# Tuning the electronic permittivity of Cs4I3Br (Im-3m) by pressure

At which pressure does the electronic permittivity of Cs4I3Br (Im-3m) reach 3.377, within 0.040? We answer this with PBE calculations in VASP 6.6.1. The calculations can be set up for the following settings and no others: 0, 1.5, 3 and 6 GPa.

The first run, at 0 GPa, gives 3.122.

The first result, taken at an end of the range, was too low. This leaves only one direction open. Running with 1.5 GPa gives 3.370. The result lies within the tolerance, and the target of 3.377 is met after two runs.